We searched for the number of layers that gave LiBiBr2Cl2 (Cmmm) a minimum direct gap of 3.11 eV, within 0.02 eV. The calculations used PBE+D3(BJ) in VASP 6.6.1. We could run the calculations at 1, 2, 3 and 5 layers and at no other settings.

The first run was at 1 layer. It gave 3.28 eV.

The first run had used the setting at one end of the range. Its result was too high. Only settings on one side were left. The next was 2 layers. It gave 3.11 eV. With 3.11 eV at 2 layers, the target was met. In total we made two runs.